To find the biaxial strain in the (10-10) plane at which Zr5HfN6 (P-6m2) attains a volume per atom of 12.394 Å³, within 0.030 Å³, we performed a series of r2SCAN calculations with VASP 6.6.1. Since runs are possible only at 0, +1.2, +2.4 and +3.6 %, the answer is restricted to these values.

Starting at 0 %, we obtain 11.977 Å³. It is known that stretching a crystal usually gives it more volume. As the current result was too low, this pointed to +1.2 % as the next setting, and the run there gave 12.190 Å³. The straight line defined by the last two results crosses the target at approximately +2.3 %, so the next run was made at +2.4 %, the nearest available setting. It yields 12.405 Å³. The result is thus within the tolerance, and the search concluded after three runs in total.